Task: find the strain along [001] under uniaxial stress at which the volume per atom of Mg3N2O8 (P2_1/c) reaches 10.99 Å³, within 0.01 Å³. We answer this with PBE calculations in VASP 6.6.1. Pick the setting from this list: -2, -1, 0, +1 and +2 %. Other values cannot be run.

At 0 %, the first run gives 10.93 Å³. The current value is too low. Because stretching a crystal usually gives it more volume, the next setting is +1 %. This run gives 10.99 Å³. The result is within the tolerance. The search is done.